Which of 10 crystals of space group C2/m has a minimum optical phonon frequency of 94.35 cm⁻¹, within 5.00 cm⁻¹? The minimum optical phonon frequency is calculated for one candidate at a time with PBEsol in VASP 6.6.1. Earlier calculations give the bulk modulus of every candidate, as set out in the following table.

| candidate | bulk modulus (GPa) |
|---|---|
| K2LaAlTe4 | 29 |
| Sc2Al2InN5 | 210 |
| Sr2HfSnO6 | 163 |
| NaLiAl2O4 | 144 |
| YScAl2N4 | 204 |
| AlIn4N5 | 192 |
| ScGaO3 | 153 |
| NbSb2 | 109 |
| LiAsSe2 | 30 |
| Si3GeO8 | 278 |

For crystals of space group C2/m, earlier calculations indicate that the minimum optical phonon frequency is mostly higher where the bulk modulus is higher. The selection of candidates follows this trend.

1. YScAl2N4 is taken first. Its minimum optical phonon frequency is 187.67 cm⁻¹.
2. The value lies above the target, so NbSb2, whose bulk modulus of 109 GPa is lower, is calculated next, giving 94.26 cm⁻¹.

That result is within the tolerance, and this crystal is therefore the one sought.